Picking a crystal by maximum zone-centre phonon frequency without LO shift among crystals that contain indium

We search 11 crystals that contain indium for a maximum zone-centre phonon frequency without LO shift of 591.7 cm⁻¹, within 20.0 cm⁻¹, using PET-MAD-S 1.6 calculations in UPET, one candidate after another.

Earlier calculations give the bulk modulus of each candidate, listed in the table below.

```
candidate          bulk modulus (GPa)
InCuSn (R-3m)                   62.77
In2Cu2Se3S (C2)                 60.51
Ga2In2SbAs3 (R3m)               55.07
Al4In2As5N (P3m1)               72.17
InSb (wurtzite)                 43.68
GaIn3Sb4 (Pmm2)                 43.68
GaIn2N3 (Imm2)                 151.47
Ga2InSb3 (P3m1)                 44.96
ZnInAg6 (P4/mmm)                79.15
Sc5InN6 (Cmmm)                 190.93
Ga2In3N5 (C2/m)                205.58
```

In earlier results for crystals that contain indium, crystals with a higher bulk modulus mostly show a higher maximum zone-centre phonon frequency without LO shift. That is the rule used here to select candidates.

1. First, InCuSn is calculated, giving 151.7 cm⁻¹.
2. Since the result is too low, we pick a crystal with a higher bulk modulus, namely Sc5InN6 (190.93 GPa), and get 579.1 cm⁻¹.

At 579.1 cm⁻¹, Sc5InN6 meets the target, and the search ends after two runs.